The task is to find, among 13 crystals that contain tungsten, a crystal with a formation energy of 0.461 eV/atom give or take 0.040 eV/atom. We work through the candidates one by one, using PET-OMat-S in UPET.

We already know the mean atomic mass of all candidates, as the following table shows.

| candidate | mean atomic mass (u) |
|---|---|
| Nb2PtIrW4 (Pm) | 163.56 |
| V5W2N7 (P-6m2) | 51.46 |
| NiW (CsCl type) | 121.27 |
| Cr7WN8 (P3m1) | 41.24 |
| WMoN2 (P4/mmm) | 76.95 |
| TaW3Si7Ge (Cm) | 83.47 |
| ZrWMoN3 (Imm2) | 68.84 |
| Ti2W5 (Fmmm) | 144.99 |
| Ta2W4C3N3 (Cm) | 97.94 |
| CoPtW2 (Pmm2) | 155.42 |
| Ti4WC5 (R-3m) | 43.54 |
| AgW4 (I4/mmm) | 168.65 |
| Nb3Co6NiW3 (Cm) | 95.58 |

We can use what earlier results tell us about crystals that contain tungsten. In these, the ones with a higher mean atomic mass mostly also have a higher formation energy, and this steers the search. We begin with Ta2W4C3N3, which gives −0.503 eV/atom. The value lies below the target, so we turn to AgW4, whose mean atomic mass of 168.65 u is higher. It comes out at 0.449 eV/atom. This is the crystal that meets the target, found after two runs.